Target: a lattice parameter a of 3.992 Å for GaAlAs2 (P3m1), within 0.002 Å. To get there, the pressure is changed and each run is calculated in GPAW with PBE+D3(BJ). Runs can be done only at 0, 0.5, 1, 1.5 and 2 GPa.

Beginning with 0 GPa, the value comes out at 4.011 Å.
So far the value is too high. Known from physics: pressure usually shortens the lattice parameters. Next run uses 0.5 GPa and gives 4.001 Å.
Straight-line estimate: 0.95 GPa. The run at 1 GPa, nearest to it, yields 3.992 Å.
Close enough to 3.992 Å. Stopped after three runs.